Calculations at the SevenNet-0 level with SevenNet 0.13.0 were used to find the biaxial strain in the (100) plane for which the in-plane stress of Ca3Zr3Sn2C2 (P-4m2) equals −1.01 GPa to within 0.20 GPa. Runs can be performed only at the settings -1, -0.5, +0.5 and +1 %, and no intermediate values are accessible.

At −1 %, a value of −1.51 GPa was obtained. The value obtained so far was too low. Since more stretching needs more tensile stress, the search moved to +0.5 %, which gave 0.68 GPa. A straight line through the last two runs reaches the target at about −0.66 %. The nearest available setting, −0.5 %, gave −0.73 GPa. The target of −1.01 GPa falls between the results obtained with −1 % and −0.5 %, which are neighbouring settings, yet neither result lies within the tolerance. The nearer value, −0.73 GPa, corresponds to −0.5 %. An estimate of approximately −0.68 % is obtained by linear interpolation.